### Which of the films that contain iridium has the wanted density of states near the Fermi level

Using PBE in Quantum ESPRESSO, we calculate the density of states near the Fermi level of candidates from a set of 14 films that contain iridium, one at a time, until one lies within 0.04 states/eV per atom of 1.23 states/eV per atom. For each candidate, the mean nearest-neighbour distance is known from previous calculations:

<table>
<tr><th>candidate</th><th>crystal structure</th><th>film</th><th>mean nearest-neighbour distance (Å)</th></tr>
<tr><td>Nb2Co3Ir3(111)</td><td>–</td><td>9 Å, Co at the surface</td><td>2.5631</td></tr>
<tr><td>PtIrSi2(001)</td><td>P2_1/m</td><td>12.2 Å</td><td>2.4088</td></tr>
<tr><td>Co3Ir2Si5(110)</td><td>–</td><td>10 Å, Ir at the surface</td><td>2.4108</td></tr>
<tr><td>TiIrO4(010)</td><td>Cmmm</td><td>13.1 Å</td><td>1.9520</td></tr>
<tr><td>NiIr2(0001)</td><td>–</td><td>13 Å, Ir at the surface</td><td>2.5775</td></tr>
<tr><td>NiIrGe2(100)</td><td>Pmn2_1</td><td>5.4 Å</td><td>2.4053</td></tr>
<tr><td>IrRu(11-20)</td><td>WC type</td><td>9.6 Å</td><td>2.6102</td></tr>
<tr><td>PdIr2(100)</td><td>I4/mmm</td><td>5.5 Å</td><td>2.6340</td></tr>
<tr><td>Ni2Ir4P3(111)</td><td>–</td><td>10 Å, Ni at the surface</td><td>2.3655</td></tr>
<tr><td>Pt3Ir(110)</td><td>P4/mmm</td><td>4.0 Å</td><td>2.6458</td></tr>
<tr><td>NiRhIr(0001)</td><td>–</td><td>13 Å, Rh at the surface</td><td>2.5736</td></tr>
<tr><td>Nb2Rh3Ir3(111)</td><td>–</td><td>9 Å, Rh at the surface</td><td>2.6376</td></tr>
<tr><td>PtIrGe2(010)</td><td>Pmc2_1</td><td>6.3 Å</td><td>2.4330</td></tr>
<tr><td>IrSn4(110)</td><td>Ccce</td><td>5.6 Å</td><td>2.6696</td></tr>
</table>

The choice is guided by what earlier results show for films that contain iridium: where the mean nearest-neighbour distance is larger, the density of states near the Fermi level is mostly higher as well. We start with NiRhIr(0001), which gives 1.46 states/eV per atom. The value is above the target, so we go to a smaller mean nearest-neighbour distance. PtIrGe2(010), with 2.4330 Å, gives 0.42 states/eV per atom. Fitting a straight line to the last two results gives a mean nearest-neighbour distance of about 2.5425 Å. The best match left is Nb2Co3Ir3(111) (2.5631 Å), which comes out at 1.09 states/eV per atom. The search stops here with no hit. Judging from the results and the selection rule, the mean nearest-neighbour distance of the wanted crystal should lie between 2.5631 Å and 2.5736 Å, and no candidate left on the list has a mean nearest-neighbour distance in that window. For reference, the nearest value came from Nb2Co3Ir3(111): 1.09 states/eV per atom.